Finding the biaxial strain in the (001) plane that gives LaS (rock salt) the wanted electron mean free path at 300 K

We want to find the biaxial strain in the (001) plane at which LaS (rock salt) has an electron mean free path at 300 K of 5.60 nm, within 0.05 nm. The runs are done with r2SCAN in the unnamed plane-wave code. Keep in mind that calculations are available only at 0, +1, +2 and +3 %, so the answer has to be one of these settings.

Starting at 0 %, we find 6.53 nm.
Result of the first run, at an extreme setting: too high. Settings on one side are therefore excluded, and +2 % is run next. It gives 5.99 nm.
Drawing a straight line through the last two results, we expect the target at about +3.4 %. The nearest setting we can use is +3 %, and it gives 5.58 nm.
This is within the tolerance, so the search stops here.